Target for this series: a minimum direct gap of 1.060 eV for TiCdAsP (R3m), within 0.020 eV, by adjusting the biaxial strain in the (0001) plane. Calculations are done with PBEsol in VASP. It should be recorded that runs were possible at -2, -1, 0, +1 and +2 % and at no other settings.

Starting at -1 %, the calculation yielded 1.219 eV. The value exceeds the target, and one run alone does not indicate the direction. A second run at -2 % gave 1.291 eV. The last two results, joined by a straight line, indicate roughly +1.2 %. At +1 %, the closest setting, the result was 1.063 eV. The target is thus met within the tolerance, and the search concludes.